The biaxial strain in the (001) plane at which the maximum zone-centre phonon frequency without LO shift of Si7Ge (P-43m) reaches 507 cm⁻¹ within 1 cm⁻¹ is sought. It is determined by PBE calculations with CP2K 2026.2. The settings available for runs are limited to -2.25, -1.5, -0.75 and 0 %.

A first run is made at 0 %, giving 496 cm⁻¹.

A result below the target was obtained at the very first setting, which lay at one end of the range. Only one direction was therefore left open, and -0.75 % was run next, giving 501 cm⁻¹.

Linear estimation from the last two runs gives about -1.65 %. The run is made at -1.5 %, the closest available, with the result 507 cm⁻¹.

With this, 507 cm⁻¹ is matched within the tolerance after three runs, and the search is closed.